Finding the strain along [100] under uniaxial stress at which CoIrSi2 (P2_1) reaches a wanted uniaxial stress

Using UPET with PET-OMat-S, we search for the strain along [100] under uniaxial stress at which the uniaxial stress of CoIrSi2 (P2_1) equals 1.608 GPa, allowing 0.300 GPa. Runs can be performed at -2, -1, +1 and +2 %, but not at any intermediate setting.

Starting at +2 %, we obtain 2.962 GPa. The result so far is too high. Since more stretching needs more tensile stress, we move to +1 %, which gives 1.596 GPa. This meets the target: at +1 %, the result is 1.596 GPa, after two runs.